Target for ZrHfO4 (P-4m2): a minimum optical phonon frequency of 98 cm⁻¹, within 2 cm⁻¹. I change the strain along [110] under uniaxial stress and calculate each setting with PBEsol in VASP. For this, I am restricted to runs at 0, +1, +2 and +3 %.

Starting at +3 %, I get 51 cm⁻¹.

My starting point was already at the end of the range, and the result there was too low. That leaves only one direction to go, so the next run was +1 %, which gave 86 cm⁻¹.

The last two runs, joined by a straight line, point to about +0.3 %. The closest I can take is 0 %, which gives 98 cm⁻¹.

That matches 98 cm⁻¹ within tolerance. Done.

I list every run so far below, in the order in which it was made.

```
strain (%)  min. optical phonon at Γ (cm⁻¹)
3                                        51
1                                        86
0                                        98
```